**Screening selenium-doped crystals by substitution energy**

Which of 13 selenium-doped crystals has a substitution energy of 7.40 eV, within 0.20 eV? We calculate the substitution energy one candidate at a time with PBEsol in the unnamed code. The table below lists the distance to the site's neighbours for each candidate, taken from earlier calculations.

| candidate | crystal structure | defect | mean distance to neighbours (Å) |
|---|---|---|---|
| Sr3Ti2O7 | I4/mmm | Se-doped, cell of 48 atoms | 2.403 |
| GaIn3BiAs3 | Amm2 | Se-doped, cell of 32 atoms | 2.756 |
| HfP | P6_3/mmc | Se-doped, cell of 32 atoms | 2.637 |
| Ga6PN5 | Cm | Se-doped, cell of 24 atoms | 2.400 |
| ZnCd2Hg3Te3S3 | Cm | Se-doped, cell of 36 atoms | 2.430 |
| CdCu2SiS4 | Pmn2_1 | Se-doped, cell of 32 atoms | 2.425 |
| Ta3NbS8 | – | Se-doped, sheet, cell of 36 atoms | 2.591 |
| Zr2S | CdI2 type | Se-doped, cell of 27 atoms | 2.605 |
| MgZn3O4 | P3m1 | Se-doped, cell of 32 atoms | 2.342 |
| Ca2SiO4 | I4/mmm | Se-doped, cell of 35 atoms | 2.309 |
| Cu2HgSiTe4 | I-42m | Se-doped, cell of 32 atoms | 2.480 |
| MgTe | NiAs type | Se-doped, cell of 48 atoms | 2.830 |
| ZnSnP2 | I-42d | Se-doped, cell of 40 atoms | 2.538 |

Among selenium-doped crystals, a larger distance to the site's neighbours mostly goes with a lower substitution energy, according to earlier results. This guides our choice of candidates.

We start with Se-doped Ta3NbS8, which gives 0.42 eV.

Since the value is too low, we choose Se-doped Ca2SiO4, with a smaller distance to the site's neighbours of 2.309 Å, and obtain 7.50 eV.

This meets the target 7.40 eV, so this crystal is the one we look for. The search ends after two runs.